**Adjusting the biaxial strain in the (010) plane to set the band gap of Cd5SeS4 (Cm)**

The task here is to find the biaxial strain in the (010) plane at which the band gap of Cd5SeS4 (Cm) comes to 1.257 eV, within 0.010 eV. We answer it by calculation with r2SCAN in GPAW. For this question the available settings are 0, +1, +2 and +3 %, and the answer must be drawn from among them.

The first run, at 0 %, gives 1.337 eV.

A value that is too high at the very edge of the range leaves only one side to search. Of the settings on that side, +2 % comes next. It gives 1.160 eV.

A straight line through the last two runs reaches the target at about +0.9 %. The nearest setting available is +1 %, which gives 1.253 eV.

The result meets the target of 1.257 eV within the tolerance, which ends the search after three runs.